# A crystal with a set c-axis Drude plasma energy among crystals that contain zinc

Among 11 crystals that contain zinc, one with a c-axis Drude plasma energy of 9.2 eV, within 0.2 eV, is sought. Each candidate gets a separate r2SCAN calculation in the unnamed code.

The table lists the Fermi velocity for each candidate, taken from earlier calculations.

| candidate | structure | mean Fermi velocity (×10⁵ m/s) |
|---|---|---|
| Zn3Ni | P4/mmm | 6.77 |
| BaZn2Ni | R3m | 4.68 |
| ZnPt | P4/mmm | 11.95 |
| ZnPd | P4/mmm | 11.18 |
| Zn2CuAg | P4/mmm | 12.56 |
| MgZn2Cu | P4/mmm | 12.33 |
| Sc2ZnGa | P4/mmm | 3.85 |
| ZnPt | WC type | 8.05 |
| Zn2CuPd | P4/mmm | 9.11 |
| LaZnAl | P-6m2 | 3.46 |
| Zr2TiZn | P4/mmm | 2.77 |

Among crystals that contain zinc, earlier results link a higher Fermi velocity to a higher c-axis Drude plasma energy in most cases. The search uses this. The search starts with LaZnAl, which gives 4.1 eV. Since the result lies below the target, ZnPd comes next, with a higher Fermi velocity of 11.18 ×10⁵ m/s. Its value is 9.1 eV. The search ends here. This crystal meets the target of 9.2 eV.